Here we search 11 films that contain gallium for an electron affinity of 3.85 eV, to within 0.02 eV. Each candidate is calculated in turn with PBE, using Quantum ESPRESSO. From previous calculations, the band gap of every candidate is known. The table lists them.

\begin{tabular}{lrrr}
\hline
candidate & crystal structure & film & band gap (eV) \\
\hline
AlGa2SbAs2(11-20) & P3m1 & 10.4 Å & 0.74 \\
GaIn4As3P2(100) & Imm2 & 4.2 Å & 1.29 \\
ScGaN2(11-20) & P3m1 & 10.2 Å & 1.87 \\
Ga5AsP4(010) & Cm & 3.9 Å & 1.85 \\
AlGa2Sb2As(010) & – & 9 Å, As at the surface & 0.75 \\
Ga4SbAsP2(11-20) & – & 8 Å, As at the surface & 1.25 \\
Al2GaInN4(010) & Cm & 6.5 Å & 1.58 \\
AlGa4P5(100) & I-4m2 & 3.9 Å & 1.97 \\
GaIn2AsP2(010) & Imm2 & 4.2 Å & 1.17 \\
Ga2InSb2P(11-20) & P3m1 & 6.5 Å & 0.45 \\
Al2Ga2InAs5(010) & Cm & 4.1 Å & 1.74 \\
\hline
\end{tabular}

Among films that contain gallium, a larger band gap has mostly gone with a smaller electron affinity in earlier results. That is used here to pick candidates.

Candidate one is AlGa2Sb2As(010), and it gives 3.91 eV. The result is above the target. Moving to a larger band gap, we try Ga4SbAsP2(11-20) (1.25 eV), which gives 3.91 eV. Above target. Next is GaIn4As3P2(100), chosen for its larger band gap (1.29 eV), and it gives 3.86 eV. This is the crystal we were looking for, found after three runs.